The question here is which of 15 crystals that contain chlorine has an elastic constant C11 of 65 GPa, to within 2 GPa. We calculate the elastic constant C11 for one candidate at a time with PET-MAD-S 1.6 in UPET 0.3.1. We already have the volumes per atom of all the candidates from earlier work:

```json
[
  {"candidate": "Cu2ICl (P3m1)", "volume per atom (Å³)": 23.29},
  {"candidate": "K2WCl6 (Fm-3m)", "volume per atom (Å³)": 25.62},
  {"candidate": "Li2HCl (R-3m)", "volume per atom (Å³)": 13.19},
  {"candidate": "LaCuPCl (R3m)", "volume per atom (Å³)": 31.81},
  {"candidate": "LaCuNCl (R3m)", "volume per atom (Å³)": 22.91},
  {"candidate": "CuAgCl2 (R-3m)", "volume per atom (Å³)": 18.61},
  {"candidate": "Cs2ClF (R-3m)", "volume per atom (Å³)": 33.88},
  {"candidate": "CuCl (zinc blende)", "volume per atom (Å³)": 19.13},
  {"candidate": "Li4BN2Cl (P4/mmm)", "volume per atom (Å³)": 17.26},
  {"candidate": "CaClF (P4/nmm)", "volume per atom (Å³)": 17.17},
  {"candidate": "Ag3Cl2F (I4/mmm)", "volume per atom (Å³)": 19.39},
  {"candidate": "Li3ScCl4F2 (I4/mmm)", "volume per atom (Å³)": 25.13},
  {"candidate": "Li2ClF (P4/mmm)", "volume per atom (Å³)": 12.88},
  {"candidate": "RbHgCl3 (cubic perovskite)", "volume per atom (Å³)": 29.60},
  {"candidate": "Cs2NaYCl6 (Fm-3m)", "volume per atom (Å³)": 31.01}
]
```

In earlier work on crystals that contain chlorine, the elastic constant C11 has generally been lower where the volume per atom is larger, so we pick candidates with that in mind.

The first candidate is CuAgCl2, and its elastic constant C11 comes out as 33 GPa. Since the value is too low, a crystal with a smaller volume per atom comes next. That is Li2HCl, at 13.19 Å³, and it yields 65 GPa. That matches the target of 65 GPa, and the search stops after two runs.